**Search among boron-doped crystals for a crystal with the wanted substitution energy**

Which of 11 boron-doped crystals has a substitution energy of 2.47 eV, within 0.20 eV? We calculate the substitution energy for one candidate at a time with r2SCAN in GPAW. Earlier calculations give the distance to the site's neighbours of each candidate, as listed below.

```
candidate  crystal structure                     defect  mean distance to neighbours (Å)
GeC                rock salt  B-doped, cell of 32 atoms                           2.2262
Si5Ge6Sn                  Pm  B-doped, cell of 24 atoms                           2.1648
Ge2SiN4                  R3m  B-doped, cell of 28 atoms                           1.7312
C                       Ia-3  B-doped, cell of 32 atoms                           1.6307
GaAs             zinc blende  B-doped, cell of 32 atoms                           2.1572
SiGe2                     Pm  B-doped, cell of 24 atoms                           2.1170
SiGe5                   P3m1  B-doped, cell of 36 atoms                           2.1510
HfSiC2                   R3m  B-doped, cell of 28 atoms                           1.8359
Si4GeC3                P-43m  B-doped, cell of 32 atoms                           1.9200
Si5Ge7                  P3m1  B-doped, cell of 36 atoms                           2.1176
SiC              zinc blende  B-doped, cell of 32 atoms                           1.7546
```

Among boron-doped crystals, a larger distance to the site's neighbours mostly goes with a lower substitution energy, according to earlier results. The search uses this to choose among the candidates. The first candidate is B-doped Si4GeC3, with a substitution energy of −2.07 eV. Since the value is too low, the next choice is B-doped Ge2SiN4, with a smaller distance to the site's neighbours of 1.7312 Å. The calculation returns 3.98 eV. We next calculate B-doped SiC, whose distance to the site's neighbours of 1.7546 Å lies nearest to the estimate of about 1.7783 Å from a straight line through the last two results. It gives 2.57 eV. This crystal matches the target of 2.47 eV, so no further candidate is needed.